We search 13 crystals of three elements for a degree of spin polarisation near the Fermi level of 28 %. The tolerance is 3 %. Candidates are calculated one after the other with PBE in CP2K 2026.2. All geometries had been optimized with PBE+D3(BJ) before this work. For each candidate, the known mean atomic mass is given below.

```
candidate	mean atomic mass (u)
HfVSe4 (C2/m)	90.9
VSnSe4 (P-3m1)	80.9
TiPtTe4 (P2/m)	125.6
ZrVS4 (P2/m)	45.1
VPtS4 (C2/m)	62.4
TiTeS (P-6m2)	69.2
VBiTe4 (P-6m2)	128.4
ReMo2S6 (P3m1)	63.4
VTeSe (P-6m2)	85.8
Na2VF6 (P-3m1)	23.4
ReMoSe4 (P-6m2)	99.7
LiV3Se6 (P-3m1)	63.4
TaReSe4 (P-6m2)	113.8
```

Earlier results for crystals of three elements show that a higher mean atomic mass mostly goes with a lower degree of spin polarisation near the Fermi level. This guides the choice. For VBiTe4, the first candidate, the degree of spin polarisation near the Fermi level is 20 %. Since the value is too low, we try TiPtTe4. Its mean atomic mass of 125.6 u is lower. The result is 26 %. This is the crystal sought. In total, two runs were made.